This part of the data set records a search for the pressure that brings the density of Zr (bcc) to 6.66 g/cm³, to within 0.01 g/cm³, using calculations with PBE in ABINIT 10.8.3. The settings available for runs are 0, 0.5, 1 and 1.5 GPa, and each run uses exactly one of them.

The search begins at 0 GPa, where the result is 6.62 g/cm³. The value so far was too low, and since pressure raises the density, the search moved to 0.5 GPa, which gave 6.66 g/cm³. That result lies close enough to the target of 6.66 g/cm³, and no further runs were needed.